At which biaxial strain in the (0001) plane does the mean nearest-neighbour distance of ScFeBi2O6 (R3) come to 2.094 Å, within 0.001 Å? Calculations with PBE, performed in CP2K, are used to answer this. Only the following settings can be evaluated: 0, +1, +2 and +3 %.

A first calculation at 0 % yields 2.079 Å.

With the result too low, the next setting is chosen on the side indicated by physics: stretching a crystal usually moves its atoms apart. The run at +1 % returns 2.085 Å.

The change was in the correct direction but insufficient, so the search continues further to +2 %, where the value is 2.090 Å.

Drawing a straight line through the two most recent results gives an estimate of about +2.8 %. At +3 %, the nearest setting available, the value is 2.094 Å.

This is within the tolerance of the target, and the search ends.